We look for the share of Te replaced by Se that brings the mean nearest-neighbour distance of Bi2Te3 (R3m) to 2.941 Å, allowing a tolerance of 0.009 Å. The calculations use SevenNet-0+D3(BJ) in SevenNet 0.13.0. Since calculations could be done at 0, 33.3, 66.7, 83.3 and 100 % only, the question must be answered among these values.

Starting at 100 %, we find 2.902 Å.
Too low at the outermost setting: the remaining candidates all lie on one side. Moving to 66.7 %, we obtain 2.937 Å.
That is close enough to 2.941 Å, and the search stops after two runs.